The aim of this search is the biaxial strain in the (001) plane that brings the band gap of Li3AsO4 (Pnma) to 6.872 eV within 0.007 eV. All runs use PBE0@PBE in GPAW. The starting point was a set of structures relaxed earlier with PBE. I have set up calculations at -1.5, -0.75, 0, +0.75 and +1.5 % only. Settings between these values are not possible.

My first calculation was at 0 %. The result is 6.825 eV.

The value is too low so far. With only one point the direction is unknown, so next I calculated at -0.75 % and got 6.853 eV.

A straight line through the last two runs reaches the target at about -1.26 %. The nearest available setting is -1.5 %, which gives 6.877 eV.

This meets the target within the tolerance, so I concluded the search after three runs.

I have collected every run mentioned above in the following table, in the order in which I made them.

```
strain (%)  band gap (eV)
0                   6.825
-0.75               6.853
-1.5                6.877
```